**Choosing the share of Ga replaced by Al that gives Ga6PN5 (Cm) a wanted transverse speed of sound**

This search concerns Ga6PN5 (Cm) and its transverse speed of sound. The target is 4.663 km/s, with a tolerance of 0.080 km/s. The setting to vary is the share of Ga replaced by Al, and the runs use SevenNet-l3i5 in SevenNet. Runs can be carried out at 0, 33.3, 50, 83.3 and 100 % and at no other settings.

At 0 %, the first run gives 3.463 km/s. The first run was made at a setting at one end of the range, and its value was too low, so only settings on one side remain. The next run therefore uses 50 %, which gives 4.040 km/s. The last step went the right way but not far enough. The next run is at 83.3 %, further on. It gives 4.656 km/s. This value is close enough to 4.663 km/s. The search ends after three runs.